SiSnSe3S (single layer): share of Se replaced by Te required for a given mean nearest-neighbour distance

The aim was to find the share of Se replaced by Te at which the mean nearest-neighbour distance of SiSnSe3S (single layer) reached 2.4604 Å, within 0.0050 Å. This was determined by calculations with PBEsol in the unnamed code. The runs were restricted to the following settings: 0, 16.7, 50, 83.3 and 100 %.

A first calculation at 0 % yielded 2.4465 Å. The first run, at an extreme setting, had fallen short of the target. With only one direction open, 50 % came next. Its result was 2.4918 Å. From the last two runs, a linear estimate placed the target at roughly 15 %. The nearest setting available was 16.7 %, which gave 2.4583 Å. With this value inside the tolerance, the search was complete after three runs.

All runs were recorded in the table below, in the order in which they were carried out.

```
share replaced (%)  mean nearest-neighbour distance (Å)
0                                                2.4465
50                                               2.4918
16.7                                             2.4583
```